**Finding the strain along [100] under uniaxial stress at which GaAl3N4 (Pm) reaches a given mean nearest-neighbour distance**

We want to find the strain along [100] under uniaxial stress that brings the mean nearest-neighbour distance of GaAl3N4 (Pm) to 1.9051 Å, with a tolerance of 0.0006 Å, using PBEsol calculations in VASP 6.6.1. Only the settings 0, +1.2, +2.4 and +3.6 % are open to calculation, so the search proceeds over this list alone.

A first calculation at 0 % yields 1.8968 Å. At this stage the value is too low. It is known that stretching a crystal usually moves its atoms apart, and so the setting +1.2 % should bring the value closer to the target. The run gives 1.9015 Å. If the last two results are joined by a straight line, the target falls at about +2.1 %. We calculate at +2.4 %, the available setting nearest to it, and get 1.9053 Å. The result lies within the tolerance, and the search for 1.9051 Å is complete after three runs.